Target shortest interatomic distance for Mg2Ge (antifluorite): a scan over pressure

The aim is to find the pressure at which the shortest interatomic distance of Mg2Ge (antifluorite) reaches 2.779 Å, within 0.002 Å. Calculations with PBE in the unnamed plane-wave code answer this. Only the settings -2, -1, 0, 0.3 and 5 GPa were available for the runs.

We begin at 0.3 GPa. The result is 2.775 Å. The value obtained so far is too low. Since pressure usually brings the atoms closer together, the search moves to -1 GPa. This run gives 2.800 Å. By a linear estimate, the target lies at roughly 0.09 GPa. The run is made at 0 GPa, the nearest available setting. It returns 2.780 Å. This value meets the target of 2.779 Å within the tolerance. The search is complete.

The table below lists all runs described above, in the order in which they were made.

| pressure (GPa) | shortest distance (Å) |
|---|---|
| 0.3 | 2.775 |
| -1 | 2.800 |
| 0 | 2.780 |